# Control of volume per atom in Al2HgTe4 (I-4) by pressure

For Al2HgTe4 (I-4), we seek the pressure that yields a volume per atom of 27.88 Å³ to within 0.10 Å³, by means of LDA calculations in SIESTA 5.4.2. The settings considered here are limited to 0, 1, 2 and 4 GPa.

Starting at 0 GPa, we obtain 30.21 Å³. The result to date is too high. It is established that pressure lowers the volume per atom, so the search continues with 1 GPa, for which a value of 29.52 Å³ is obtained. A linear estimate from the two latest runs gives approximately 3.4 GPa. Running at the nearest available setting, 4 GPa, yields 27.92 Å³. The target is reproduced within the tolerance, and the search terminates at this point.